Tuning the band gap of GeSn3O8 (C2/m) by biaxial strain in the (001) plane

At which biaxial strain in the (001) plane does GeSn3O8 (C2/m) have a band gap of 1.4 eV, within 0.1 eV? We answer this question with PBEsol calculations in VASP. Our runs are limited to the settings -3, -1.5, 0, +1.5 and +3 %.

The first run, at +3 %, gives 0.6 eV. I start at one end of the range, and the result falls short. This leaves settings on one side only. With +1.5 %, the value becomes 0.7 eV. The last change helps but falls short, so the next run goes further, to 0 %. It yields 0.9 eV. Drawing a straight line through the last two results, we place the target at about -3.7 %. At -3 %, the nearest setting we can use, the result is 1.4 eV. The result falls within the tolerance, so no further run is needed.